Goal: find, among 11 crystals that contain phosphorus, a crystal whose Young's modulus is within 9 GPa of 113 GPa. The Young's modulus of each candidate is calculated separately with MACE-MPA-0 in MACE 0.3.16.

For each candidate, the volume per atom is known from earlier calculations:

| candidate | structure | volume per atom (Å³) |
|---|---|---|
| HfCo3P2 | P6/mmm | 11.84 |
| B3AsPN | Cm | 10.63 |
| TaNb2MoP4 | P-6m2 | 15.17 |
| Al2Ga3SbP4 | R3m | 22.29 |
| Al2In3Sb4P | R3m | 31.38 |
| MgIn2SbP | P6_3mc | 26.86 |
| AlGa3P2N2 | Pm | 15.50 |
| Li4ZnP2 | R-3m | 18.10 |
| GaInP2 | P3m1 | 23.85 |
| AlGa3In4P8 | P3m1 | 23.71 |
| In5AsP4 | R3m | 27.26 |

Within crystals that contain phosphorus, earlier results link a larger volume per atom to a lower Young's modulus in most cases. Candidates are chosen with this in mind.

1. For MgIn2SbP, the first candidate, the Young's modulus comes out at 39 GPa.
2. Too low. Next is Al2Ga3SbP4, whose volume per atom is smaller at 22.29 Å³. Result: 93 GPa.
3. That is too low, so a crystal with a smaller volume per atom comes next: Li4ZnP2, with a volume per atom of 18.10 Å³. It gives 40 GPa.
4. Against expectation, Li4ZnP2 moves the result away from the target. The volume per atom is therefore not the only factor, and further candidates follow. Since the value is below the target, the next candidate has a smaller volume per atom: HfCo3P2 at 11.84 Å³, giving 270 GPa.
5. A straight line through the last two results puts the target at a volume per atom of about 16.11 Å³. Of the remaining crystals, AlGa3P2N2 comes nearest (15.50 Å³) and gives 113 GPa.

This crystal meets the target of 113 GPa, and the search stops here.